Using VASP with LDA, we look for the shear strain between [110] and [001] at which the mean nearest-neighbour distance of AlP (zinc blende) comes to 2.352 Å, to within 0.001 Å. At settings other than 0, +1.12, +2.25 and +3.38 %, no runs can be done.

At 0 %, the first run gives 2.357 Å. Starting from an extreme setting gave a value that was too high. That leaves settings on one side only, and +1.12 % comes next, with a result of 2.352 Å. This falls within the tolerance, so the search for 2.352 Å ends with two runs.